At which biaxial strain in the (111) plane does the volume per atom of LuNiSb (half-Heusler) come to 21.025 Å³, within 0.050 Å³? I settle this with PBEsol calculations in CP2K. My calculations are restricted to the settings 0, +1.2, +2.4 and +3.6 %, so I cannot evaluate any value in between.

I start at 0 %. The result is 20.026 Å³. The last run left the value too low. Given that stretching a crystal usually gives it more volume, the next setting should be +2.4 %. With it I get 20.667 Å³. From a straight line through the last two results, I expect the target near +3.7 %. At +3.6 %, the nearest setting I can use, the result is 20.997 Å³. This is close enough to 21.025 Å³, so no further run is needed.

The following table records each of the runs above, in the order in which they were made.

| strain (%) | volume per atom (Å³) |
|---|---|
| 0 | 20.026 |
| 2.4 | 20.667 |
| 3.6 | 20.997 |